The question addressed here is which strain along [110] under uniaxial stress gives LaIn3 (Cu3Au type) a Drude plasma energy of 5.758 eV, to within 0.010 eV. Runs are carried out with PBEsol in VASP. It should be borne in mind that the workflow permits runs at 0, +1.5, +3 and +4.5 % alone.

The first run, at +3 %, gives 5.677 eV. This is below the target, and a single run does not show which way to move, so a second run is made at +1.5 %. It gives 5.765 eV. That lies within tolerance of the target of 5.758 eV, and the search stops after two runs. An interpolation between runs places the exact value of 5.758 eV at around +1.62 %.